We set out to find which of 13 crystals that contain phosphorus has a density of 5.4 g/cm³, within 0.2 g/cm³, calculating the density with rev-vdW-DF2 in VASP for one candidate at a time. The following table lists the candidates together with their mean atomic mass, known in advance.

```
candidate        mean atomic mass (u)
Ga2PN (Amm2)                     46.1
Nb2P3 (P-6m2)                    55.7
AgBiP2Se6 (R-3)                  85.3
BSbP2 (P-3m1)                    48.6
HgSiPN (P-6m2)                   68.4
NbPb3PO8 (R3m)                   67.2
AlB4P2N3 (Cm)                    17.4
VCuP2S6 (C2)                     36.9
SnPbPF (Amm2)                    94.0
SiGeP2Br2 (C2)                   53.7
MoP (NiAs type)                  63.5
ZnPS3 (C2/m)                     38.5
Cr2PIBr2 (Pmm2)                  70.3
```

Since earlier work on crystals that contain phosphorus found that a higher mean atomic mass usually accompanies a higher density, the candidates were chosen with this in mind.

For Ga2PN, the first candidate, the density turned out to be 4.5 g/cm³.

This is too low, so we turned next to a crystal with a higher mean atomic mass, namely SiGeP2Br2, whose mean atomic mass is 53.7 u. It gave 3.2 g/cm³.

Contrary to the trend we had relied on, SiGeP2Br2 moved the result away from the target, which tells us that more than the mean atomic mass is at work. We went on with the search. As that fell short of the target, AgBiP2Se6 followed, a crystal with a higher mean atomic mass (85.3 u), and it gave 5.5 g/cm³.

This is the crystal that was sought, so the search ended here after three runs.